The question is at which share of C replaced by N the density of TiC (rock salt) equals 5.199 g/cm³, to within 0.030 g/cm³. It is answered by PBEsol calculations carried out in VASP. Runs are available only at the following settings: 0, 25, 50, 75 and 100 %.

The initial calculation at 0 % yields 5.021 g/cm³. Run 1 was made at an extreme setting, and its result was too low. The search therefore continues on one side only, with 25 %. Result: 5.148 g/cm³.

The last step went in the right direction but not far enough. The next run is at 50 %, further on, and gives 5.275 g/cm³. Between 25 % and 50 %, two neighbouring settings, the computed value passes through the target of 5.199 g/cm³. Neither run lies within the tolerance, however. The nearest value, 5.148 g/cm³, belongs to 25 %. A linear fit through both results reaches the target at about 35 %.